# Finding the share of Ga replaced by In that gives AlGa2Sb2As (Cm) the wanted lattice parameter b

Using MACE-MPA-0 in MACE 0.3.16, we look for the share of Ga replaced by In at which AlGa2Sb2As (Cm) has a lattice parameter b of 4.27 Å, give or take 0.01 Å. We can only run the calculation at 0, 25, 50, 75 and 100 %.

At 25 %, the first run gives 4.33 Å. Too high so far. Since one run gives no direction, we add a run at 75 % and get 4.42 Å.

We moved away from the target with that step, so we turn around and try 0 %. The result there is 4.28 Å. This is close enough to the target of 4.27 Å, and the search ends after three runs.